We look for the biaxial strain in the (0001) plane that gives HfSiC2 (P3m1) a minimum direct gap of 2.29 eV, to within 0.03 eV. Each run is an HSE06@PBE calculation in GPAW 26.7.0. Structure relaxation was done separately, with PBEsol. Only a limited set of settings is available. It consists of -1.6, -0.8, 0, +0.8 and +1.6 %.

At 0 %, the first run gives 2.11 eV. Below target. To learn which way to move, a second run is made at +0.8 %. It gives 2.29 eV. This is within the tolerance. The search ends.